**Biaxial strain in its plane required for a given minimum direct gap of BiSbTe3 (single layer)**

Calculations with PBEsol+D3(BJ) in GPAW determine which biaxial strain in its plane brings the minimum direct gap of BiSbTe3 (single layer) to 1.09 eV, within 0.01 eV. The available settings are restricted to -1, -0.5, 0, +0.5 and +1 %.

Run 1 is made at 0 %. Result: 1.01 eV. Since the value is too low and its dependence on the setting is not yet known, a second run is made at +0.5 %. It gives 1.00 eV. Since the result moved away from the target, the search turns to -0.5 %. It gives 1.02 eV. The direction was right, the step too short. A run at -1 % gives 1.10 eV. The value is within the tolerance. The search ends.